### Finding the biaxial strain in the (001) plane at which HfTiO4 (C2/m) has a given minimum direct gap

Exercise: at which biaxial strain in the (001) plane does the minimum direct gap of HfTiO4 (C2/m) reach 3.31 eV, within 0.02 eV? We answer this with calculations using PBEsol in the unnamed code. The runs can be done at 0, +1.5, +3 and +4.5 %. No other settings are possible.

The first setting is 0 %. The value there is 3.44 eV. Step 2. The value from the first run is too high. That run used an end setting, so all remaining settings lie on one side of it. We take +3 % next. The result is 3.20 eV. Draw a straight line through the last two results. It meets the target near +1.6 %. We run at +1.5 %, the closest setting. The result is 3.32 eV. The result lies within the tolerance. We are done after three runs.

The table below lists all runs described above, in the order in which they were made.

| strain (%) | minimum direct gap (eV) |
|---|---|
| 0 | 3.44 |
| 3 | 3.20 |
| 1.5 | 3.32 |